The aim is to find, among 10 crystals that contain cadmium, a crystal with a formation energy of -0.512 eV/atom, accepted within 0.040 eV/atom. Each candidate is calculated separately with PBE, using GPAW. Earlier calculations provide the mean nearest-neighbour distance for every candidate, as shown in the following table.

| candidate | mean nearest-neighbour distance (Å) |
|---|---|
| Cd2TeSe (C2/m) | 2.8148 |
| CdAs (NiAs type) | 2.8607 |
| Zn4CdTe4S (Imm2) | 2.5669 |
| ScZnCdCuS4 (I-4) | 2.3902 |
| ZnIn4CdO8 (F-43m) | 2.1521 |
| Zn3CdHg2Se6 (Cm) | 2.5366 |
| Sr2InCdBi4 (I-4m2) | 3.3197 |
| LaTlCdMoO6 (F-43m) | 2.1524 |
| Cd2SeS (P3m1) | 2.5926 |
| BaCd3O4 (Pm-3m) | 2.5140 |

In earlier results for crystals that contain cadmium, the formation energy mostly rises with the mean nearest-neighbour distance, so that a larger mean nearest-neighbour distance goes with a higher formation energy. The candidates are chosen accordingly.

The first crystal to be calculated is ZnIn4CdO8, and the result is -1.458 eV/atom. Since the value is too low, a candidate with a larger mean nearest-neighbour distance is chosen next. This is Cd2TeSe, whose mean nearest-neighbour distance is 2.8148 Å, and its result is -0.373 eV/atom. The last result exceeds the target, so Zn4CdTe4S is calculated next, with a smaller mean nearest-neighbour distance of 2.5669 Å. It gives -0.511 eV/atom. With this result inside the tolerance, the crystal is identified, and the workflow stops after three runs.